LiBO2 (P2_1/c): mean nearest-neighbour distance against pressure

At which pressure does the mean nearest-neighbour distance of LiBO2 (P2_1/c) come to 1.4859 Å? The answer is found by calculations with PBEsol in VASP. A deviation of up to 0.0003 Å is accepted. Runs are possible only at the following settings: 0, 2, 4 and 6 GPa.

At 2 GPa, the first run gives 1.4915 Å. The value so far is too high. Since pressure usually brings the atoms closer together, the next setting is taken from the side this points to. That setting is 4 GPa. It gives 1.4868 Å. More change in the same direction is needed. The next run uses 6 GPa. It yields 1.4852 Å. For 4 GPa and 6 GPa, the two results lie on opposite sides of 1.4859 Å. These settings are neighbours, so no setting in between can be tried. Neither result is within the tolerance. The closer one is 1.4852 Å, from 6 GPa. Linear interpolation gives an estimate of about 5.1 GPa.

The following table summarizes every run. Rows follow the order in which the runs were made.

| pressure (GPa) | mean nearest-neighbour distance (Å) |
|---|---|
| 2 | 1.4915 |
| 4 | 1.4868 |
| 6 | 1.4852 |